This search looks for a crystal with a surface energy of 1.089 J/m², within 0.050 J/m², among 11 films with (001) faces that contain oxygen. Each candidate is calculated separately with rigid-ion Morse as implemented in LAMMPS. For each candidate, the mean nearest-neighbour distance from earlier calculations is given in the following table.

| candidate | crystal structure | film | mean nearest-neighbour distance (Å) |
|---|---|---|---|
| LiScO2(001) | P4_12_12 | 8.2 Å | 1.98 |
| GeSnO4(001) | P-42_1m | 12.2 Å | 1.89 |
| ZrTiO4(001) | I4_1/a | 5.2 Å | 1.87 |
| SrMgO2(001) | Pnma | 10.8 Å | 2.10 |
| CaTiO3(001) | Pnma | 10.7 Å | 1.99 |
| Mg4Zn3O7(001) | C2/m | 13.4 Å | 2.05 |
| GeO2(001) | rutile | 8.7 Å | 1.78 |
| MgO(001) | rock salt | 17.0 Å | 2.12 |
| ZrO2(001) | I4_1/amd | 13.5 Å | 2.09 |
| SrSnO3(001) | Pnma | 8.6 Å | 2.10 |
| ZnGeO3(001) | Pnma | 10.0 Å | 1.89 |

Among films with (001) faces that contain oxygen, a larger mean nearest-neighbour distance has in earlier results mostly gone with a lower surface energy, and the choice is made accordingly. The first calculation, for GeO2(001), gives 2.469 J/m². Since the value exceeds the target, the search moves to a larger mean nearest-neighbour distance and takes ZrO2(001) (2.09 Å). Its result is 1.690 J/m². The result is too high. The next candidate therefore has a larger mean nearest-neighbour distance: MgO(001), at 2.12 Å, which gives 1.109 J/m². The value is within the tolerance of the target, so this is the crystal that was looked for, and three runs were needed.